This record covers a search among 10 crystals that contain niobium for a shear modulus of 122 GPa within 4 GPa. The shear modulus of each candidate was calculated individually, using PET-OMat-S in UPET. Values of formation energy for all candidates, taken from previous calculations, were as follows.

```
candidate            formation energy (eV/atom)
TaNbMoC2 (R3m)                            -0.46
NbIn2Ni9 (P4/mmm)                         -0.16
Ta2NbN3 (Pmm2)                            -1.14
Ti2NbMoC4 (R3m)                           -0.58
TaNbP8 (P4/mmm)                           -0.21
TiTaNb2Co4 (Amm2)                         -0.19
NbSi4C5 (P3m1)                            -0.09
Nb2CrCo3 (P6_3/mmc)                       -0.15
NbMo3 (P4/mmm)                            -0.07
Zr2TaNbC2N2 (Pm)                          -1.13
```

Earlier results for crystals that contain niobium showed that those with a higher formation energy mostly had a lower shear modulus. This trend was used to choose the next candidate. The first candidate was Ti2NbMoC4, with a shear modulus of 169 GPa. Since the value exceeded the target, Nb2CrCo3 was chosen for its higher formation energy of -0.15 eV/atom. The result was 97 GPa. The last two results, joined by a straight line, indicated a formation energy of roughly -0.30 eV/atom. The next candidate was TaNbP8 (-0.21 eV/atom), giving 61 GPa. TaNbP8 did not follow the rule of thumb: its result moved away from the target. The formation energy alone was therefore not decisive, and further candidates were calculated. With the result too low, the search moved to a lower formation energy: TaNbMoC2 (-0.46 eV/atom), which gave 124 GPa. The requirement was met, and no further crystals were examined.